### Search over pressure for a wanted volume per atom of MgSe (rock salt)

Here the pressure is varied until the calculated volume per atom of MgSe (rock salt) lies within 0.07 Å³ of 19.24 Å³. All runs use MACE-MPA-0+D3(BJ) in MACE. The available settings are 0, 1.5, 3, 4.5 and 6 GPa, and runs at any other setting are not possible.

A first calculation at 0 GPa yields 19.88 Å³. The latest result is too high. The next setting is taken from the side indicated by the fact that pressure lowers the volume per atom, so the search proceeds to 1.5 GPa, where the value is 19.48 Å³. Drawing a straight line through the two most recent results puts the target near 2.4 GPa, so the next run uses the closest available setting, 3 GPa, and obtains 19.11 Å³. Between 1.5 GPa and 3 GPa, two neighbouring settings, the result crosses the target of 19.24 Å³, although neither run lands within the tolerance. The workflow reports 3 GPa as the closest, with 19.11 Å³, and notes that interpolating linearly between the two results gives about 2.5 GPa.